Calculations with HSE06 in Quantum ESPRESSO 7.5 were used to determine the shear strain between [0001] and [11-20] for which LaAlO3 (R-3c) reaches a minimum direct gap of 5.024 eV, within 0.020 eV. We took structures that had already been relaxed with r2SCAN. Calculations are available only at 0, +1.5, +3 and +4.5 %, so the answer is limited to these settings.

The first run, at 0 %, gives 5.371 eV.

With the first run at an extreme setting giving too high a value, there was only one way to go, and +3 % was run next, giving 5.035 eV.

That is close enough to the target, 5.024 eV, and the search stops here after two runs.